This search covers 10 crystals of space group P31m that contain selenium. The goal is a bulk modulus of 55 GPa within 1 GPa, and candidates are calculated one after another using MACE-MPA-0 in MACE.

The table below lists the mean nearest-neighbour distance of each candidate, taken from earlier calculations.

| candidate | mean nearest-neighbour distance (Å) |
|---|---|
| ZnBe3Cd2Te3Se3 | 2.406 |
| Zn6Cd6TeSe2S9 | 2.439 |
| Mg3Hg3SeS5 | 2.523 |
| Mg3Hg3Se5S | 2.589 |
| Zn6Te5Se | 2.606 |
| Mg6TeSe5 | 2.615 |
| Na2LiGa3Se3S3 | 2.599 |
| Mg3Zn2CdSe6 | 2.548 |
| Mg3Cd3SeS5 | 2.516 |
| Zn6Cd6Te2SeS9 | 2.448 |

Among crystals of space group P31m that contain selenium, a larger mean nearest-neighbour distance has mostly gone with a lower bulk modulus in earlier results, and this guides which candidate to try next.

We start with Mg3Zn2CdSe6. It gives 47 GPa. That is below the target, so the next candidate should have a smaller mean nearest-neighbour distance: ZnBe3Cd2Te3Se3, whose mean nearest-neighbour distance is 2.406 Å. It gives 55 GPa. This crystal meets the target of 55 GPa within the tolerance, so it is the one we were looking for, found after two runs.